The task is to find the share of Ta replaced by Te at which LiTaO3 (R3c) has a lattice parameter a of 5.1131 Å, within 0.0007 Å. The calculations use r2SCAN+D3(BJ) in the unnamed plane-wave code. The available settings are limited to 0, 7.14, 12.5 and 25 %.

At 25 %, the first calculation gives 5.1269 Å.

The first run used an end setting. Its result is too high. So the remaining candidates all lie on one side. The run at 12.5 % comes next. It yields 5.1199 Å.

By a straight line through the last two results, the target lies at about 0.4 %. The nearest setting available is 0 %. There the result is 5.1128 Å.

This matches the target of 5.1131 Å within the tolerance. The search stops here.